**How the biaxial strain in the (001) plane controls the mean nearest-neighbour distance of Al2NiRu (P4/mmm)**

We want the biaxial strain in the (001) plane at which Al2NiRu (P4/mmm) has a mean nearest-neighbour distance of 2.60 Å, give or take 0.01 Å. To find it we run PBE calculations with VASP 6.6.1. We're limited here, because the only settings available for a run are -3, -1.5, 0, +1.5 and +3 %.

First we try +1.5 %. That gives 2.58 Å.

The value so far is too low, and since stretching a crystal usually moves its atoms apart, the next setting to try is +3 %, which gives 2.60 Å. That result is within the tolerance, and the search ends.